For a set of 12 crystals that contain aluminium, a candidate with an effective hole mass of 1.1 mₑ, within 0.1 mₑ, was sought. The calculations were performed with VASP 6.6.1 and PBE, one candidate at a time.

Values of the minimum direct gap are available from earlier calculations for all candidates and are collected in the following table.

| candidate | structure | minimum direct gap (eV) |
|---|---|---|
| Al2In2SbAs2P | C2 | 0.5 |
| Sc3AlIn2N6 | P3m1 | 1.5 |
| YScAl2O6 | I-42m | 3.0 |
| AlAuO3 | C2/c | 1.7 |
| Al3InP4 | R3m | 1.9 |
| Al4SiGeS10 | Pmn2_1 | 2.1 |
| Al5SbP4 | Imm2 | 0.6 |
| AlIn2As2P | Cm | 0.5 |
| AlGa2BN4 | Cm | 2.7 |
| ScTa2AlO8 | Imm2 | 2.7 |
| LuTa2AlSe8 | Cm | 0.5 |
| ScAl2InN4 | R-3m | 2.3 |

Earlier results for crystals that contain aluminium show that those with a larger minimum direct gap mostly have a larger effective hole mass. This trend was used to guide the choice of candidates.

The search was started with Al3InP4, giving 0.3 mₑ. This result is too low, so a crystal with a larger minimum direct gap was chosen next: YScAl2O6, whose minimum direct gap is 3.0 eV. It gave 1.1 mₑ. Since this result lies within the tolerance, the search was concluded with this crystal.